This study addressed the pressure required for a lattice parameter b of 5.22 Å in Si2N2O (Cmc2_1), within 0.01 Å. The lattice parameter b was calculated with PET-OMAD-S using UPET. Only the settings 0, 4, 8 and 12 GPa were available for the calculations.

We started at 0 GPa and obtained 5.52 Å. The result was too high, so the next setting was taken on the side indicated by the relation that pressure usually shortens the lattice parameters. 8 GPa was then calculated, giving 5.33 Å. A straight line through the last two runs reached the target at about 12.6 GPa. The nearest available setting, 12 GPa, gave 5.22 Å. With this value within the tolerance, the search ended.